I want to find, among 13 crystals that contain calcium, one with a bulk modulus of 211 GPa, within 6 GPa. I compute the candidates one after another with PBEsol in the unnamed code. From earlier calculations I already have the formation energy for every candidate:

```
candidate    structure  formation energy (eV/atom)
SrCaH4          Pmn2_1                     −0.5991
CaTi2SnO6       P4/mmm                     −2.7328
CaCr2O4       I4_1/amd                     −2.2837
CaTeO4            Cmcm                     −1.6747
CaCu2SiSeS3         Cm                     −0.8454
CaZnO2            R-3m                     −2.1522
CaMgO2          Pmn2_1                     −2.7611
CaFeO2          P4/mmm                     −2.0803
Ca3GeSe4          Pmmm                     −1.5637
BaCa3Sb2O         I4mm                     −1.6842
Ca3MgO           Pm-3m                     −1.1819
CaAl2Ga2         P-3m1                     −0.1781
CaZrAl2O6       P4/mmm                     −3.0136
```

In earlier results for crystals that contain calcium, the ones with a higher formation energy have mostly shown a lower bulk modulus. This guides which candidate I try next.

My first calculation is for CaTi2SnO6. It gives 190 GPa. Too low. The next candidate has a lower formation energy: CaZrAl2O6 (−3.0136 eV/atom). The result is 208 GPa. This crystal is the one I was looking for, so the search ends here.